The target is an effective hole mass of 0.546 mₑ for PbZrO3 (P4mm), with a tolerance of 0.004 mₑ. The setting varied is the biaxial strain in the (001) plane. Each run uses rev-vdW-DF2 in CP2K. A prior relaxation with PBEsol provided the structures for these calculations. Calculations are available only at -2, -1, 0, +1 and +2 %.

The first run is at +1 %. It gives 0.571 mₑ.

The result is too high. A single run cannot show the direction. The next run is at 0 %, and it gives 0.549 mₑ. This value is close enough to the target. The search is complete.